## Screening crystals that contain sodium for a target band gap

Calculations with HSE06 in VASP 6.6.1 are run on 11 crystals that contain sodium in turn. The aim is a band gap of 3.026 eV. The tolerance is 0.100 eV. r2SCAN was used for an earlier relaxation of the crystal structures. The table below gives the known mean atomic mass of each candidate.

| candidate | structure | mean atomic mass (u) |
|---|---|---|
| NaLi3H4 | Pm-3m | 6 |
| NaLaHf2O6 | Fm-3m | 61 |
| NaCuBr2 | R-3m | 62 |
| Na3LiH4 | Pm-3m | 10 |
| NaAsCO | R3m | 31 |
| NaLiSb2Se4 | Pmm2 | 74 |
| NaSrP | half-Heusler | 47 |
| NaScHfTiO6 | F-43m | 39 |
| NaBiTe2 | R-3m | 122 |
| Na3TlF6 | Fm-3m | 39 |
| NaCo2AgO4 | C2/m | 39 |

Earlier results cover crystals that contain sodium. They show that a higher mean atomic mass mostly comes with a smaller band gap. The workflow uses this to pick candidates. NaLaHf2O6 is calculated first. It gives 4.627 eV. The target is lower than this result. The next choice is NaLiSb2Se4, whose mean atomic mass is higher, at 74 u. It gives 0.467 eV. The last two results define a straight line in mean atomic mass. This line meets the target near 66 u. NaCuBr2 is nearest to that, at 62 u, and gives 3.054 eV. This crystal meets the tolerance. The search among candidates is complete.